Screening crystals that contain aluminium for a target effective hole mass

Our task is to find, among 12 crystals that contain aluminium, a crystal whose effective hole mass is 0.88 mₑ, within 0.09 mₑ. Each candidate is calculated in turn with mBJ, using VASP. We did not relax the structures with the same method: that step had already been done with PBEsol. Earlier calculations have already provided the minimum direct gap for all candidates. They are collected in the following table.

| candidate | minimum direct gap (eV) |
|---|---|
| Al5InSb6 (Pm) | 1.65 |
| AlGa3SbAs3 (Pm) | 0.70 |
| TaAlGe2O6 (Fm-3m) | 2.89 |
| YAl2InN4 (P3m1) | 2.39 |
| BaZrAl2O6 (P4/mmm) | 3.00 |
| AlGa2P3 (I-4m2) | 2.59 |
| Al2GaAs3 (Imm2) | 2.31 |
| YScAlN3 (Imm2) | 2.03 |
| SrZrAl2O6 (P4/mmm) | 3.21 |
| CaZrAl2O6 (P4/mmm) | 3.31 |
| AlGa2BN4 (Pm) | 3.98 |
| Al2InF9 (P4/mmm) | 8.86 |

Earlier results for crystals that contain aluminium show that those with a larger minimum direct gap mostly have a larger effective hole mass. We use this to guide the choice.

Our first candidate, TaAlGe2O6, has an effective hole mass of 0.51 mₑ.

This is too low, so we turn to a crystal with a larger minimum direct gap: CaZrAl2O6, whose minimum direct gap is 3.31 eV. It gives 0.93 mₑ.

This value is within the tolerance, so this crystal is the one we wanted.